### Mean nearest-neighbour distance screening across crystals of 5 elements

Target: mean nearest-neighbour distance equal to 2.18 Å within 0.02 Å, among 11 crystals of 5 elements. Method r2SCAN, code VASP 6.6.1, one candidate per run. Known beforehand for each candidate is its mean atomic mass:

```
candidate             mean atomic mass (u)
Al4Tl4SbAs3P4 (P3m1)                  87.2
CsKAgSbCl6 (F-43m)                    61.4
ZrHfTi2Nb2N6 (C2)                     52.9
Rb2KAsClF5 (I4mm)                     41.5
LuScTaNbO8 (P2)                       51.8
Sc3ZnGaCdO8 (R3m)                     36.5
Ga4In2SbAs3P2 (P1)                    76.4
Al2GaIn2Sb3As2 (Pm)                   86.8
Ba2Sr2Zr3HfO12 (P-1)                  54.7
Sc3Ga2In2AsN8 (Pm)                    43.2
ZrZnCu2Se3S (P1)                      69.1
```

In crystals of 5 elements, the mean atomic mass and mean nearest-neighbour distance have mostly moved together in earlier results: a higher mean atomic mass, a larger mean nearest-neighbour distance. That is used to pick the next candidate.

I started with Al4Tl4SbAs3P4. Result: 2.51 Å. Since the value is too high, a lower mean atomic mass is needed. ZrZnCu2Se3S, with 69.1 u, gives 2.36 Å. Fitting a line through the last two results gives a mean atomic mass of roughly 47.4 u. Of the remaining crystals, Sc3Ga2In2AsN8 comes closest with 43.2 u, and gives 2.03 Å. Linear estimate from the last two points: mean atomic mass about 55.0 u. Nearest candidate left: Ba2Sr2Zr3HfO12 at 54.7 u. Result: 2.21 Å. A linear estimate through the last two runs gives about 52.8 u in mean atomic mass. The closest candidate not yet run is ZrHfTi2Nb2N6, at 52.9 u. It gives 2.17 Å. That is close enough to 2.18 Å to be within the tolerance, so this crystal is the one sought.